We looked for the strain along [010] under uniaxial stress that brings the minimum direct gap of ZrHf3SeS7 (Cm) to 0.84 eV (tolerance 0.01 eV), calculating with PBE+D3(BJ) in GPAW. Only -2.4, -1.2, 0, +1.2 and +2.4 % can be used as settings for the runs.

Starting at 0 %, we obtain 0.68 eV. The value is below the target. With only one point the direction is unclear, so a second run at +2.4 % was made, giving 0.84 eV. That meets the tolerance, and the search finishes after two runs.